For GaCd4CuO6 (P2/m), the pressure is adjusted until the lattice parameter c comes to 7.933 Å, within 0.006 Å. The lattice parameter c is calculated with PBEsol in VASP 6.6.1. Runs are available only at 0, 1.5, 3, 4.5 and 6 GPa.

Run one is at 1.5 GPa and gives 7.946 Å. The last result was too high. The next setting was chosen on the side indicated by a known effect. That effect is that pressure usually shortens the lattice parameters. With 4.5 GPa, the value is 7.890 Å.

The target lies between the results at 1.5 GPa and 4.5 GPa. The next run is at 3 GPa, between them. It gives 7.918 Å. The search ends without a match. The target of 7.933 Å falls between the results for 1.5 GPa and 3 GPa. These are adjacent settings. Neither is within the tolerance. 1.5 GPa comes closest, at 7.946 Å. Interpolating linearly gives about 2.2 GPa.